The mean nearest-neighbour distance of YNi (Pnma) depends on the pressure. Using PET-OMAD-S in UPET, we search for the setting that brings it to 2.6246 Å, within 0.0020 Å. The setup permits calculations at 0, 2.5, 5 and 10 GPa, and no other values can be chosen.

A first calculation is made at 5 GPa. The result is 2.6387 Å. The value obtained so far is too high. Since pressure usually brings the atoms closer together, the next run uses 10 GPa, which gives 2.6234 Å. The target of 2.6246 Å is reached at 10 GPa, with 2.6234 Å, after two runs in total. Exactly 2.6246 Å would be expected at about 9.61 GPa, by interpolation between the runs.